### Screening lead-doped crystals by change in volume per atom

We calculate the change in volume per atom of 14 lead-doped crystals with PBE in VASP, one candidate at a time, until one comes within 0.2 % of 4.9 %.

Each candidate's distance to the site's neighbours is known from previous calculations and is listed below.

```
candidate	crystal structure	defect	mean distance to neighbours (Å)
FePt2MoSn2	R3m	Pb-doped, cell of 24 atoms	2.997
Nb	bcc	Pb-doped, cell of 32 atoms	2.956
Na3Sb	P6_3/mmc	Pb-doped, cell of 24 atoms	3.469
Ba2TaAlO6	P4/mmm	Pb-doped, cell of 40 atoms	2.339
AlInCu2O4	C2/m	Pb-doped, cell of 32 atoms	2.442
ScBiTeO2	I4mm	Pb-doped, cell of 25 atoms	2.490
Al4C3	R-3m	Pb-doped, cell of 28 atoms	2.185
Al4In4Sb3AsP4	R3m	Pb-doped, cell of 32 atoms	2.788
GaIn3O6	R3	Pb-doped, cell of 40 atoms	2.281
Y2Sc3In2N7	Imm2	Pb-doped, cell of 28 atoms	2.495
GaSb	zinc blende	Pb-doped, cell of 54 atoms	2.925
Ga2InSbP2	P3m1	Pb-doped, cell of 24 atoms	2.985
Mo3Sb7	Im-3m	Pb-doped, cell of 40 atoms	3.044
Al3InAs4	P-43m	Pb-doped, cell of 32 atoms	2.807
```

Earlier results for lead-doped crystals show that those with a larger distance to the site's neighbours mostly have a smaller change in volume per atom. This guides which candidate to try next.

Our first calculation is for Pb-doped Na3Sb, with a result of 1.0 %. Too low, so we pick a candidate with a smaller distance to the site's neighbours. Pb-doped GaSb has 2.925 Å and gives 1.5 %. Below target. Going to a smaller distance to the site's neighbours, we calculate Pb-doped ScBiTeO2 (2.490 Å) and get 1.9 %. We need to go up, so we try Pb-doped Al4C3, whose distance to the site's neighbours of 2.185 Å is smaller. The calculation gives 4.9 %. The result lies within the tolerance, which makes this crystal the answer.